# Finding the biaxial strain in the (001) plane that gives Mn2ZnPd (P4/mmm) the wanted mean nearest-neighbour distance

Here's a search for the biaxial strain in the (001) plane at which Mn2ZnPd (P4/mmm) has a mean nearest-neighbour distance of 2.670 Å (tolerance 0.001 Å). All runs are PBE, done in VASP 6.6.1. For reference, the setup only allows runs at -0.5, 0, +0.5 and +1 %.

Starting at 0 %, the result is 2.663 Å.
The current value is too low, and stretching a crystal usually moves its atoms apart. That makes +1 % the sensible next step. It gave 2.669 Å.
This one is inside the tolerance, which ends the search.